### Finding the biaxial strain in the (111) plane that gives Na3ClO (Pm-3m) a chosen minimum direct gap

The task: find the biaxial strain in the (111) plane at which Na3ClO (Pm-3m) has a minimum direct gap of 2.084 eV, give or take 0.004 eV. Calculations with PBEsol, run in VASP, will answer it. Before you choose, check which settings are available. The calculations exist only for -2, -1, 0, +1 and +2 %.

Starting at -2 %, the result is 2.112 eV. With the first run at the end of the range and its value too high, the settings on one side are all that is left. The run with -1 % gives 2.092 eV.

Right direction, not far enough. So the next setting is +1 %, and the result is 2.014 eV. Now the target is bracketed by the runs at -1 % and +1 %. We choose 0 %, which lies in between, and get 2.070 eV. At the end we have to accept that no setting fits. The target, 2.084 eV, falls between the results for the neighbouring settings -1 % and 0 %, and neither is within the tolerance. Closest is -1 %, at 2.092 eV. If we join the two results with a straight line, it crosses the target at about -0.6 %.